Here's a search for the biaxial strain in the (11-20) plane at which BaCd2P2 (P-3m1) has a minimum direct gap of 0.699 eV (tolerance 0.020 eV). All runs are TPSS, done in VASP 6.6.1. Structural relaxation was done separately, with r2SCAN, before any of these values were calculated. The calculations can only be done at -3, -1.5, 0, +1.5 and +3 %. Any answer has to come from that set.

I started at 0 % and got 0.834 eV. Too high. With only one point it isn't clear which way to move, so I tried -3 % next and got 0.894 eV. Since the step went the wrong way, I tried +3 % on the other side instead, which gives 0.540 eV. The target lies between the results at 0 % and +3 %, so the next run is at +1.5 %, in between. It gives 0.693 eV. That sits within the tolerance of the target, so no further runs are needed. Total: four runs.